How the share of Ni replaced by Pt sets the lattice parameter a of Ni8Si3Ge (Pm)

Our aim is a lattice parameter a of 6.322 Å for Ni8Si3Ge (Pm), within 0.040 Å, by choosing the share of Ni replaced by Pt. We find the right setting through PET-OMat-S calculations done with UPET. Only the following settings can be computed: 0, 12.5, 62.5, 75 and 100 %.

We begin at 12.5 %, which gives 5.299 Å. We are too low so far, but one point alone does not show the direction. A run at 62.5 % gives 6.220 Å. The last step went the right way but not far enough, so we go further, to 100 %. This gives 6.438 Å. A straight line through the last two runs reaches the target at about 80 %. The nearest setting available is 75 %, which gives 6.330 Å. The result is within the tolerance of the target value, so no further runs are needed. In total the search took four runs.